## Finding the share of Zn replaced by Cd at which ZnO (zinc blende) reaches a target transverse speed of sound

The question addressed is which share of Zn replaced by Cd gives ZnO (zinc blende) a transverse speed of sound of 2.13 km/s to within 0.06 km/s. The answer comes from a series of r2SCAN calculations in the unnamed code. The available settings are 0, 25, 50, 75 and 100 %, and runs at any other setting are not possible.

A first calculation at 100 % yields 1.55 km/s. With the starting setting at the edge of what is available and its result below the target, the search can only proceed in one direction. It moves to 50 %, where the calculation returns 2.00 km/s. A linear estimate based on the last two runs gives about 36 %, and the run at the nearest available setting, 25 %, results in 2.28 km/s. No available setting meets the tolerance. The target of 2.13 km/s lies between the results of the neighbouring settings 25 % and 50 %, but both miss it by too much. Of the two, 50 % comes closest with 2.00 km/s, and linear interpolation places the target at roughly 38 %.